Target electron affinity among films that contain tellurium

Target: electron affinity of 3.37 eV (tolerance 0.04 eV). Candidates: 13 films that contain tellurium. Method: LDA, SIESTA, one candidate per run. Structure relaxation was carried out with PBEsol prior to the calculations reported here.

Earlier calculations give the following band gap for each candidate.

| candidate | crystal structure | film | band gap (eV) |
|---|---|---|---|
| GeSnTe2(110) | P4/mmm | 12.2 Å | 0.3 |
| YInTeSe(11-20) | R3m | 6.3 Å | 1.1 |
| GaTlTe2(101) | I4/mcm | 5.3 Å | 0.7 |
| YCuTe2(11-20) | P3m1 | 8.6 Å | 1.1 |
| Mg4TeSe3(010) | Cm | 6.4 Å | 2.4 |
| PdPtTe4(010) | P2_1/c | 6.8 Å | 0.2 |
| Al2TeC(11-20) | R3m | 10.8 Å | 0.5 |
| Pb5Te2S3(11-20) | R-3m | 8.6 Å | 1.0 |
| Mg5TeS4(100) | I-4m2 | 4.1 Å | 1.3 |
| Mg5Zn10Te9Se6(100) | – | 11 Å, Se at the surface | 1.7 |
| MgTe(11-20) | wurtzite | 11.4 Å | 2.7 |
| Zn4CdTe5(11-20) | R3m | 4.3 Å | 2.5 |
| Sb4Te5Se(010) | Cm | 8.5 Å | 0.7 |

For films that contain tellurium, earlier results indicate that the electron affinity is mostly smaller where the band gap is larger. Candidates are selected accordingly.

Candidate 1: GeSnTe2(110), result 4.00 eV. This is too high, so a crystal with a larger band gap is next: Mg5TeS4(100), with 1.3 eV. It gives 3.25 eV. The result falls short of the target. The next choice, YInTeSe(11-20), has a smaller band gap of 1.1 eV and gives 3.35 eV. The result matches 3.37 eV, so this crystal is the one sought. The search ends after three runs.